## Finding the pressure that gives In3Cu5O4 (C2/m) a chosen density of states near the Fermi level

We want to find the pressure at which In3Cu5O4 (C2/m) has a density of states near the Fermi level of 0.274 states/eV per atom, give or take 0.001 states/eV per atom. To get there we run PBE calculations in GPAW. The settings we can run are 0, 5, 10, 15 and 20 GPa, and those are the only ones available to us.

We begin at 10 GPa, which gives 0.219 states/eV per atom. That falls short of the target. Since one run can't show the direction, we also try 20 GPa, which gives 0.274 states/eV per atom. Close enough, so no further runs are needed.